**Searching among films with (100) faces for a chosen ionisation energy**

Here, 9 films with (100) faces are candidates for an ionisation energy of 7.28 eV, with a tolerance of 0.10 eV. Their ionisation energies are calculated singly with HSE06@PBE, run in GPAW 26.7.0, until one fits. The atomic positions and cell shapes come from a prior relaxation at the PBE level.

The following table gives the band gap for every candidate, taken from earlier calculations.

```
candidate       crystal structure    film  band gap (eV)
Ge4Se5S3(100)                  C2  10.2 Å           2.15
Mg2ZnO3(100)                 C2/m   6.4 Å           3.99
Al2O3(100)                   C2/m   5.8 Å           5.98
Al2GaP2N(100)               I-4m2   5.5 Å           0.93
HfSnO4(100)                  C2/m  10.5 Å           3.27
InHO2(100)                 Pmn2_1   6.7 Å           3.13
Al3B2P5(100)                 Imm2   7.2 Å           1.68
YZnAsO(100)                P4/nmm   5.9 Å           0.98
Y2Si3N4O3(100)            P-42_1m   3.8 Å           3.85
```

For films with (100) faces, earlier work suggests a general tendency: where the band gap is larger, the ionisation energy is mostly higher as well. The search makes use of this. The search starts with Al2GaP2N(100), which gives 5.37 eV. The last result lies below the target, which points to a crystal with a larger band gap. HfSnO4(100), at 3.27 eV, produces 7.31 eV. That matches the target of 7.28 eV, so this crystal is the one being looked for.